Among 15 bismuth-doped crystals, we looked for a substitution energy of 9.02 eV, within 0.20 eV. The substitution energy was computed with MACE-MPA-0+D3(BJ) in MACE for one candidate at a time. The table below lists the change in volume per atom of each candidate from earlier calculations.

```
candidate	crystal structure	defect	change in volume (%)
SbSeI	Pnma	Bi-doped, cell of 24 atoms	1.31
ZrSnSe2S2	P3m1	Bi-doped, cell of 24 atoms	-0.02
MgCdTe2	P3m1	Bi-doped, cell of 36 atoms	1.28
Mo4SeS7	Pm	Bi-doped, cell of 24 atoms	3.02
Zr2HfSeS5	P3m1	Bi-doped, cell of 36 atoms	0.94
GaInTeSe	Cm	Bi-doped, cell of 32 atoms	-0.17
HgSe	P3_221	Bi-doped, cell of 24 atoms	1.12
ZnTe	wurtzite	Bi-doped, cell of 36 atoms	0.22
Ga4Te3Se	P-3m1	Bi-doped, cell of 48 atoms	0.45
SnC	zinc blende	Bi-doped, cell of 32 atoms	1.29
WTeS	P-6m2	Bi-doped, cell of 24 atoms	0.18
PtSnS4	P3m1	Bi-doped, cell of 36 atoms	0.61
Si3N4	Fd-3m	Bi-doped, cell of 28 atoms	6.13
Si3Sn2C5	R3m	Bi-doped, cell of 30 atoms	4.47
Zn2CdHgSe2S2	Pm	Bi-doped, cell of 32 atoms	0.48
```

Among bismuth-doped crystals, a larger change in volume per atom mostly goes with a higher substitution energy, according to earlier results. This trend guided the search.

Bi-doped WTeS was calculated first. It gives 0.66 eV. To raise the result, we chose Bi-doped Si3N4, whose change in volume per atom is larger (6.13 %). This gives 8.95 eV. It is therefore the crystal we were looking for. The search took two runs.